We look for the biaxial strain in the (001) plane at which Ti2WMoC4 (C2/m) has a density of 8.236 g/cm³. A result within 0.020 g/cm³ of this counts as a match. All runs use r2SCAN in VASP. Before we look for an answer, keep in mind that calculations can only be run at a fixed set of settings, namely 0, +1, +2 and +3 %.

To start, we run the calculation at +1 %. It gives 8.476 g/cm³. The value so far is too high. We know that stretching a crystal usually lowers its density, so the next setting should lie on the side this points to. We try +3 %, which gives 8.227 g/cm³. This is within the tolerance, so we stop. In total the search needed two runs.